The question considered here is which biaxial strain in the (0001) plane brings the mean nearest-neighbour distance of Cu2SeS (P3m1) to 2.290 Å, to within 0.001 Å. It is answered by calculations in GPAW with PBEsol. Runs were possible at -1, 0, +1 and +2 % only, and the discussion below is confined to these settings.

The first calculation, at 0 %, gives 2.271 Å. At +1 %, the calculation gives 2.280 Å. This setting was selected because the preceding value was too low and because stretching a crystal usually moves its atoms apart. A straight line through the last two results reaches the target at about +2.1 %. The nearest available setting is +2 %, which gives 2.290 Å. The deviation from the target is within the tolerance. The search is accordingly complete after three runs.